**Matching a wanted Debye temperature across crystals of space group Pmmm**

Which of 14 crystals of space group Pmmm reaches a Debye temperature of 408.3 K, within 10.0 K? To answer this, the Debye temperature is computed with PET-OMat-S in UPET for one candidate at a time. The table below lists the mean nearest-neighbour distance of each candidate, as known from earlier calculations.

```
candidate,mean nearest-neighbour distance (Å)
TiTa2NbO8,2.012
MnFe2Ni5Ir4,2.565
Sc4GaInN6,2.232
Ti4Al7Rh,2.753
TiCrCN,2.089
FeNi5,2.483
AlCo2Pt,2.499
TiTa7C8,2.223
Zr3Hf,3.155
TaCoIrRu,2.694
Mn3Co2Ni7,2.505
HfV3O8,1.956
TiTaAl2,2.824
Ta3Ge5,2.652
```

In earlier results for crystals of space group Pmmm, crystals whose mean nearest-neighbour distance is larger mostly have a Debye temperature that is lower, which serves as a guide for the selection.

1. The search starts with FeNi5, and the calculation gives 481.2 K.
2. Since the result lies above the target, a crystal with a larger mean nearest-neighbour distance is taken next: Ta3Ge5, at 2.652 Å, which gives 308.3 K.
3. Following a straight line through the previous two results, the target should lie at a mean nearest-neighbour distance near 2.554 Å. Of the crystals not yet calculated, MnFe2Ni5Ir4 (2.565 Å) is closest, giving 403.0 K.

The result matches the target of 408.3 K within the tolerance, so the search stops with this crystal.